## Search over shear strain between [100] and [001] for a target mean nearest-neighbour distance in HfCrN (Cmmm)

The question is at which shear strain between [100] and [001] the mean nearest-neighbour distance of HfCrN (Cmmm) reaches 2.045 Å, within 0.001 Å. Calculations with PBE in VASP 6.6.1 answer it. Runs are available only at 0, +1.12, +2.25 and +3.38 %.

The search starts at 0 %. The result is 2.050 Å. The starting setting was the most extreme one available. Its value exceeded the target. Settings on the far side do not exist, so the search moved the other way. With +2.25 %, the value is 2.040 Å.

From a straight line through the last two runs, the target lies at about +1.1 %. At +1.12 %, the nearest setting, the result is 2.045 Å. This value lies close enough to the target of 2.045 Å. The search is complete.